We want to find the biaxial strain in the (0001) plane at which the density of CsLaS2 (R-3m) comes to 4.04 g/cm³, to within 0.01 g/cm³, and use PBE calculations in SIESTA 5.4.2 for this purpose. The calculations can only be run at the following settings: 0, +1, +2 and +3 %.

A first calculation at 0 % yields 4.20 g/cm³. Our current result is too high. We know from physics that stretching a crystal usually lowers its density. This points to +1 % as the next setting, and the calculation gives 4.15 g/cm³. From a straight line through the two latest points, the target should lie near +3.2 %. The closest setting available, +3 %, yields 4.04 g/cm³. This is within the tolerance of the target, so the search ends here.